### Screening crystals that contain phosphorus for a target estimated Vickers hardness

The task is to find which of 11 crystals that contain phosphorus has an estimated Vickers hardness of 8.80 GPa, within 0.20 GPa. The estimated Vickers hardness is calculated for one candidate at a time with PET-OMat-S in UPET 0.3.1.

Earlier calculations give the volume per atom of each candidate, listed below.

\begin{tabular}{lr}
\hline
candidate & volume per atom (Å³) \\
\hline
Al4SbAs2P (R3m) & 24.374 \\
Al3GaP2N2 (Pm) & 15.193 \\
Al3AsPN (P3m1) & 17.956 \\
Al2Ga2SbAsP2 (P-4) & 23.584 \\
AlGa2PN2 (I-4m2) & 13.934 \\
Al2B2AsP3 (Amm2) & 16.644 \\
In8SbAs2P5 (R3m) & 28.396 \\
AlB2Sb2P (I-4m2) & 19.104 \\
Al6SbP5 (P3m1) & 22.190 \\
Al3GaB2AsP5 (Cm) & 17.903 \\
Ga2SbP (P-4m2) & 25.243 \\
\hline
\end{tabular}

In crystals that contain phosphorus, the estimated Vickers hardness is mostly lower when the volume per atom is larger, as earlier results show. The search uses this trend to pick candidates.

Calculation of Al2B2AsP3 comes first and gives 10.34 GPa.

To lower the result, the search moves to a larger volume per atom, choosing Al3AsPN (17.956 Å³). Its result is 5.65 GPa.

A straight line through the last two results puts the target at a volume per atom of about 17.075 Å³. Of the remaining candidates, Al3GaB2AsP5 comes nearest, at 17.903 Å³, and gives 8.83 GPa.

That is within the tolerance, which ends the search with this crystal.